### The pressure that brings Si4GeC3 (P3m1) to the wanted volume per atom

I search for the pressure that gives Si4GeC3 (P3m1) a volume per atom of 13.14 Å³, within 0.04 Å³. The runs use rev-vdW-DF2 in VASP. Keep in mind that the setup allows 0, 1.5, 3 and 4.5 GPa and nothing else.

The first result, at 0 GPa, is 13.39 Å³. At this point the result is too high, and pressure lowers the volume per atom. That points to 1.5 GPa, and the run there gives 13.12 Å³. That result is close enough to 13.14 Å³, and the search ends after two runs. Interpolating between the results, I estimate exactly 13.14 Å³ at about 1.39 GPa.